A pressure of 0.1 GPa, within 0.2 GPa, was sought for PbSe (rock salt) by varying the volume per atom. All runs were performed with RPBE+D4 in the unnamed plane-wave code. Only the values 26.951, 27.524, 27.675, 28.097, 28.251, 28.713, 29.244, 29.405 and 29.981 Å³ can be sampled in the calculations.

The calculation at 29.405 Å³, the first of the series, gave -0.9 GPa.

Because a smaller volume means a higher pressure, a value that is too low indicates on which side the next setting should lie. Accordingly, 28.097 Å³ was tried, with a result of 1.3 GPa.

By a linear estimate, the target is reached at about 28.81 Å³. The run at the nearest setting, 28.713 Å³, yielded 0.2 GPa.

This lies within the tolerance, and the search was ended after three runs.